The transverse speed of sound of crystals that contain silicon: a search for a given value

Among 13 crystals that contain silicon, a crystal with a transverse speed of sound of 4.417 km/s, within 0.100 km/s, was sought. Candidates were calculated one after another with r2SCAN in the unnamed code. The search made use of the mean atomic mass, known for every candidate, as listed in the following table.

```
candidate,mean atomic mass (u)
SiGeO4 (F-43m),27.5
Al4SiSnO10 (Amm2),25.9
Si2Ge4SnPb (Cm),84.1
PdPt3Si4 (Pm),100.5
TiVSi2 (Pmmm),38.7
HfTiSi4 (F222),56.4
SiC (C2/m),20.0
SiSn4 (R-3m),100.6
Ca2SiGeO6 (Fm-3m),27.7
ScGaSi2O7 (C2),25.7
Nb2Si2C3 (I4/mmm),39.7
Mo2SiP (P-6m2),62.7
Au2HgSiTe4 (I-42m),141.6
```

For crystals that contain silicon, a higher mean atomic mass had mostly coincided with a lower transverse speed of sound in earlier results, so candidates were selected with this in mind. The search began with SiGeO4, which gave 4.239 km/s. Since the result was too low, the next candidate was chosen with a lower mean atomic mass. This was ScGaSi2O7 (25.7 u), which gave 4.438 km/s. With this result the crystal being looked for had been found, after two runs.